What biaxial strain in the (001) plane brings RuGe (P2_13) to the wanted density

The task is to find the biaxial strain in the (001) plane at which RuGe (P2_13) has a density of 10.032 g/cm³, to within 0.010 g/cm³. The density is calculated with MACE-MPA-0+D3(BJ) in MACE. Only the settings -1.5, -0.75, 0, +0.75 and +1.5 % are available for the runs, so the answer has to be one of these.

At +0.75 %, the first calculation gives 10.110 g/cm³.

It is known that stretching a crystal usually lowers its density. Since the value so far is too high, this points the search toward +1.5 %, and that setting gives 10.032 g/cm³. This is within the tolerance of the target, so the search ends here.